The question was which pressure brings the transverse speed of sound of RuSe2 (Pa-3) to 3.565 km/s, give or take 0.004 km/s. I answered it with PET-OMAD-S runs in UPET. We can only run it at 0, 1.5, 3, 4.5 and 6 GPa.

First I tried 0 GPa. The result was 3.482 km/s. My first run was at an end of the range. The value came out too low. That leaves settings on one side only, so I moved to 1.5 GPa. It gives 3.510 km/s. A straight line through the two latest results hits the target near 4.4 GPa. The nearest setting is 4.5 GPa, and there the result was 3.551 km/s. A straight line through the last two runs reaches the target at about 5.5 GPa. The nearest available setting is 6 GPa. It gave 3.566 km/s. So 6 GPa does it, with 3.566 km/s. In total I needed four runs.